### Finding the pressure that gives TiNi2WSi4 (P2/m) the density we want

We want the pressure at which the density of TiNi2WSi4 (P2/m) reaches 7.301 g/cm³, within 0.020 g/cm³, and we find it with PBE calculations in the unnamed code. The runs are limited to 0, 2, 4 and 8 GPa, and nothing in between.

The first run, at 0 GPa, gives 7.128 g/cm³.

Right now we are too low. Here the physics helps: pressure raises the density. That points us to 2 GPa, which gives 7.219 g/cm³.

If we draw a straight line through the last two points, it reaches the target near 3.8 GPa. We run the closest available setting, 4 GPa, and get 7.307 g/cm³.

We now hit 7.301 g/cm³ within the tolerance, which finishes the search after three runs.

Let's put every run in one table, in the order we made them.

| pressure (GPa) | density (g/cm³) |
|---|---|
| 0 | 7.128 |
| 2 | 7.219 |
| 4 | 7.307 |